### Tuning the volume per atom of TiRuO3 (R3c) through the pressure

Target: a volume per atom of 9.90 Å³ for TiRuO3 (R3c), within 0.01 Å³. The pressure is varied in PBEsol runs with GPAW. Runs are possible only at 0, 2.5, 5 and 7.5 GPa.

The first run, at 0 GPa, gives 10.01 Å³. The value so far is too high. Since pressure lowers the volume per atom, the next run uses 2.5 GPa, which gives 9.91 Å³. This is within tolerance of the target, so the search ends.